## Setting the minimum direct gap of Si3N4 (P31c) by biaxial strain in the (11-20) plane

We want the biaxial strain in the (11-20) plane at which Si3N4 (P31c) has a minimum direct gap of 4.55 eV, give or take 0.01 eV. I used PBEsol in VASP to find it. I can only run it at -1.5, -1, -0.5 and 0 %.

The first run, at −1.5 %, gives 4.43 eV. Since the first run already used a setting at the end of the range, there was nowhere to go but back. Its value had been too low. I moved to −1 %. That run gives 4.49 eV. Drawing a straight line through the last two points puts the target near −0.50 %. The nearest setting I can use is −0.5 %. It gives 4.55 eV. This one is within the tolerance. The search is finished.